# Selecting a crystal by volume per atom from crystals of space group P3m1

Candidates come from a set of 13 crystals of space group P3m1, and PET-OMAD-S calculations in UPET give the volume per atom of each in turn until one reaches 26.930 Å³, within 0.800 Å³. The mean atomic mass of each candidate is already known and appears in the table below.

```
candidate   mean atomic mass (u)
InBiTe                       150
CuAgI2                       106
TiTaSi                        86
Mg4TeSe2S                     52
ScGa2In3N6                    51
HfTiSi2C4                     41
InAuSe2                      117
Ga3In2BN6                     44
MgCdTe2                       98
LiBSe2                        44
AlIn3P4                       62
TaNb5CN5                      61
Y3Sc2GaN6                     43
```

The choice follows a trend in earlier results for crystals of space group P3m1: where the mean atomic mass is higher, the volume per atom is mostly larger as well. First, we calculate TaNb5CN5 and obtain 10.644 Å³. To bring the result up toward the target, we choose a higher mean atomic mass: InBiTe with 150 u, giving 30.589 Å³. Too high, so we turn to InAuSe2, whose mean atomic mass of 117 u is lower. It gives 27.380 Å³. The search therefore ends with this crystal as the one sought.